## Finding the biaxial strain in the (001) plane that gives Ga3P2N (I-4m2) a chosen minimum direct gap

The task was to set the biaxial strain in the (001) plane so that Ga3P2N (I-4m2) had a minimum direct gap of 0.216 eV, within 0.009 eV. Calculations with PBEsol in Quantum ESPRESSO 7.5 answered it. We could run the calculations at -0.75, 0, +0.75 and +1.5 % and at no other settings.

The first run was at +0.75 %. It gave 0.272 eV. That was too high. One run did not show which way to go, so we tried 0 %. It gave 0.219 eV. The result was close enough to the target of 0.216 eV. The search ended after two runs.